Calculations with HSE03 in VASP are made for one candidate at a time, to find which of 11 crystals of three elements has a minimum direct gap of 3.562 eV within 0.100 eV. The geometries were taken from an earlier relaxation with PBEsol. For every candidate, the mean atomic mass is already available, as listed below.

```
candidate	mean atomic mass (u)
LuNbO4 (P-4m2)	55
AlIn2Sb3 (Cc)	104
SnSiO4 (P321)	35
GaInP2 (P-4m2)	62
Zn4Se3S (P3m1)	66
Ga3Sb2P (Imm2)	81
TiCO4 (P6_3mc)	21
K4PbI6 (Pbam)	102
AlBiO3 (cubic perovskite)	57
Pb3SeS2 (P-3m1)	127
GaCuO2 (P6_3/mmc)	41
```

For crystals of three elements, a higher mean atomic mass has mostly been found together with a smaller minimum direct gap. The next candidate is chosen on this basis. Zn4Se3S is calculated first and yields 2.398 eV. Too low a value is obtained, so the search moves to a lower mean atomic mass. For GaCuO2, with 41 u, the result is 3.519 eV. The target value of 3.562 eV is reached with this crystal, after two runs in total.